This search finds the biaxial strain in the (0001) plane for which LiCoO2 (R-3m) reaches a minimum optical phonon frequency of 216.63 cm⁻¹, with a tolerance of 1.00 cm⁻¹. Runs use PBE in the unnamed plane-wave code. Permitted settings for the runs are 0, +1, +2 and +3 %. Intermediate values are not available.

At +2 %, the result is 197.85 cm⁻¹. The result falls short of the target. A second run at +1 %, to find the direction, gives 207.33 cm⁻¹. From a straight line through the last two points, the target lies near 0.0 %. At 0 %, the nearest setting, the result is 216.69 cm⁻¹. The search ends at 0 %: 216.69 cm⁻¹ meets 216.63 cm⁻¹, after three runs.